### Search for the biaxial strain in the (0001) plane that gives AlGa4InP6 (R3) the wanted maximum zone-centre phonon frequency without LO shift

Calculations with r2SCAN+D3(BJ) (unnamed code) were used to establish which biaxial strain in the (0001) plane brings the maximum zone-centre phonon frequency without LO shift of AlGa4InP6 (R3) to 459.1 cm⁻¹, with a tolerance of 2.0 cm⁻¹. At -2, -1, 0, +1 and +2 %, and at no other setting, runs could be performed.

At 0 %, the initial value is 448.8 cm⁻¹. Because the value is too low and one point alone gives no direction, the next run is placed at -2 %. It yields 470.4 cm⁻¹. A linear estimate from the last two points puts the target near -1.0 %, so the next run is at -1 %, the closest available setting. It yields 459.9 cm⁻¹. The result meets the target of 459.1 cm⁻¹ within the tolerance, which ends the search.